Maximum zone-centre vibration frequency of NaSrP (P-62m) as a function of share of Sr replaced by Ba

We search for the share of Sr replaced by Ba that brings the maximum zone-centre vibration frequency of NaSrP (P-62m) to 247.2 cm⁻¹ within 2.0 cm⁻¹, using PBEsol in the unnamed plane-wave code. The available runs cover 0, 33.3, 66.7 and 100 % and no settings in between.

We start at 66.7 % and obtain 218.3 cm⁻¹. That is too low, and one run does not show which way to go, so the second run uses 100 %. It gives 207.8 cm⁻¹. The last step goes the wrong way, so the next run moves to the other side, 33.3 %. It gives 234.2 cm⁻¹. A straight line through the last two runs reaches the target at about 0 %. The nearest available setting is 0 %, which gives 247.5 cm⁻¹. The result lies within the tolerance, which ends the search after four runs.